### Finding a target band gap among crystals of space group C2 that contain oxygen

Among 12 crystals of space group C2 that contain oxygen, we want one whose band gap is 4.75 eV, within 0.10 eV. The band gap is calculated for each candidate in turn, with rSCAN in VASP. We did not relax the structures in this step. That had already been done with PBEsol.

The mean atomic mass of each candidate is already known and is listed below.

\begin{tabular}{lr}
\hline
candidate & mean atomic mass (u) \\
\hline
Si2GeO6 & 25.0 \\
SiO2 & 20.0 \\
SnSiO4 & 35.1 \\
Li2TaNbO6 & 38.4 \\
LaYNb2O8 & 45.1 \\
MgZn4CdO6 & 41.2 \\
AgAsO2 & 53.7 \\
SiGeSn2O8 & 38.8 \\
Si2SnO6 & 30.1 \\
SiGeO4 & 27.5 \\
Si4GeSnO12 & 27.5 \\
ZrSi2O6 & 27.0 \\
\hline
\end{tabular}

Earlier work on crystals of space group C2 that contain oxygen gives a useful rule of thumb: higher mean atomic mass, mostly smaller band gap. That is what steers the next pick.

The first candidate is Li2TaNbO6, and its band gap comes out at 4.16 eV. We fell short, so the next pick has a lower mean atomic mass. That is SnSiO4, with 35.1 u, giving 3.56 eV. The result for SnSiO4 goes the opposite way from what the rule of thumb suggests. Clearly more than mean atomic mass is at play here. We keep going. Since the value is too low, we try ZrSi2O6, which has a lower mean atomic mass of 27.0 u. Result: 5.80 eV. A straight line through the last two results puts the target at a mean atomic mass of about 30.8 u. Of the crystals left, Si2SnO6 comes nearest, at 30.1 u, and it gives 3.99 eV. Too low. Next is SiGeO4, whose mean atomic mass is lower at 27.5 u, and it gives 4.77 eV. The search is done, since this crystal is the match. Total: five runs.